Finding the biaxial strain in the (001) plane at which CoNi2Cu (C2/m) reaches a target in-plane stress

The in-plane stress of CoNi2Cu (C2/m) depends on the biaxial strain in the (001) plane. Runs with EAM in LAMMPS 22 Jul 2025 are used to find where it comes to -2.473 GPa, within 0.500 GPa. Runs can only be done at -2, -1, +1 and +2 %. Nothing in between is available.

At +1 %, the first calculation yields 2.337 GPa. We know that more stretching needs more tensile stress. With the value so far too high, the next setting to try is -2 %. It gives -5.577 GPa.

A straight line through the two latest runs crosses the target at about -0.8 %. The run at -1 %, nearest to this, gives -2.662 GPa. This meets the tolerance, which ends the search after three runs.

The table lists all runs described above, in the order in which they were made.

```
strain (%)  in-plane stress (GPa)
1                           2.337
-2                         -5.577
-1                         -2.662
```